A search for a wanted ionisation energy among films with (010) faces

The task is to find, among 13 films with (010) faces, a crystal with an ionisation energy of 5.242 eV. The tolerance is 0.100 eV. The calculations use r2SCAN+rVV10 in the unnamed code, one candidate at a time. Earlier calculations give the band gap of each candidate. The table lists them.

<table>
<tr><th>candidate</th><th>crystal structure</th><th>film</th><th>band gap (eV)</th></tr>
<tr><td>Si2N2O(010)</td><td>Cmc2_1</td><td>11.0 Å</td><td>3.665</td></tr>
<tr><td>Na2GaCoO4(010)</td><td>C2/m</td><td>5.9 Å</td><td>0.824</td></tr>
<tr><td>LaTaO4(010)</td><td>P2/c</td><td>17.0 Å</td><td>4.378</td></tr>
<tr><td>SiGeN2O(010)</td><td>Cm</td><td>4.5 Å</td><td>1.190</td></tr>
<tr><td>HfSnO4(010)</td><td>Cmmm</td><td>6.9 Å</td><td>3.341</td></tr>
<tr><td>NbVO5(010)</td><td>Cm</td><td>5.5 Å</td><td>2.074</td></tr>
<tr><td>SrW2O6(010)</td><td>C2/m</td><td>4.4 Å</td><td>2.969</td></tr>
<tr><td>Mg2ZnHgO4(010)</td><td>Amm2</td><td>12.0 Å</td><td>0.849</td></tr>
<tr><td>LiInSe2(010)</td><td>Pna2_1</td><td>17.1 Å</td><td>2.236</td></tr>
<tr><td>RuTeSe(010)</td><td>Pmn2_1</td><td>18.5 Å</td><td>0.162</td></tr>
<tr><td>NbAlO4(010)</td><td>Pbcn</td><td>5.6 Å</td><td>4.345</td></tr>
<tr><td>Pb3SeS2(010)</td><td>Immm</td><td>6.0 Å</td><td>1.898</td></tr>
<tr><td>ZnSnAsP(010)</td><td>Cc</td><td>8.1 Å</td><td>0.781</td></tr>
</table>

For films with (010) faces, earlier results link band gap and ionisation energy. When the band gap is larger, the ionisation energy is mostly higher as well. This guides the search.

First, HfSnO4(010) is calculated. Its ionisation energy is 7.913 eV.

The value is too high. We therefore choose a crystal with a smaller band gap. That crystal is RuTeSe(010), with 0.162 eV. It gives 4.757 eV.

Drawing a straight line through the two latest results gives a band gap of about 0.651 eV. The nearest candidate left is ZnSnAsP(010), with a band gap of 0.781 eV. Its result is 5.245 eV.

This value is close enough to 5.242 eV. The search is complete after three runs.